We have 11 crystals that contain magnesium and want one with a transverse speed of sound of 3.78 km/s, give or take 0.10 km/s. Each candidate gets its own PBE calculation in the unnamed plane-wave code.

Each candidate's volume per atom comes from earlier calculations and appears in the table below.

```
candidate  structure  volume per atom (Å³)
MgZnSe2       P4/mmm                  20.2
CaMgZr2P4     P4/mmm                  19.7
LiMg       CsCl type                  20.2
Mg4ZnO5         R-3m                   9.7
Mg2SnO4         Imma                  12.0
MgGeAs2       Pna2_1                  25.6
Mg2TiSiO6         R3                   9.8
MgHfTlAg       F-43m                  21.0
MgGe2O5         Cmcm                  11.0
Li2MgHg       P4/mmm                  19.0
La4MgZn3       Im-3m                  27.7
```

Among crystals that contain magnesium, a larger volume per atom mostly goes with a lower transverse speed of sound, according to earlier results. The search uses this to pick its next candidate.

1. The search starts with MgHfTlAg. Its transverse speed of sound is 1.75 km/s.
2. Too low. We turn to Mg2TiSiO6, whose volume per atom is smaller at 9.8 Å³, and obtain 5.03 km/s.
3. A linear estimate places the target at a volume per atom of about 14.1 Å³. The candidate nearest to that is Mg2SnO4, at 12.0 Å³, and it gives 3.83 km/s.

With that, the search finds its crystal and ends.